Which biaxial strain in the (001) plane gives WSiGeO6 (P2) the mean nearest-neighbour distance we want?

For WSiGeO6 (P2), the aim is a mean nearest-neighbour distance of 1.7004 Å, within 0.0005 Å. The question is what biaxial strain in the (001) plane gets there, and PBE calculations in VASP answer it. Not every setting is open to calculation. Runs can be carried out at -2, -1, 0, +1 and +2 % only.

Starting at 0 %, the calculation gives 1.7050 Å.

The result so far is too high, and physics points the way: stretching a crystal usually moves its atoms apart. Moving accordingly to −2 % gives 1.7002 Å. That is within the tolerance, so the search ends after two runs.